The aim was to find the share of Ta replaced by Nb at which the density of Ta2O5 (Pbam) reached 6.08 g/cm³ within 0.10 g/cm³. This was determined from MACE-MPA-0 calculations in MACE. The grid of settings comprised 0, 25, 50, 75 and 100 % only.

A first calculation was made at 50 % and gave 4.78 g/cm³.

A second run was needed to determine the direction, because the value was too low. At 0 % it gave 6.03 g/cm³. The result met the target of 6.08 g/cm³ within the tolerance, so no further runs were made.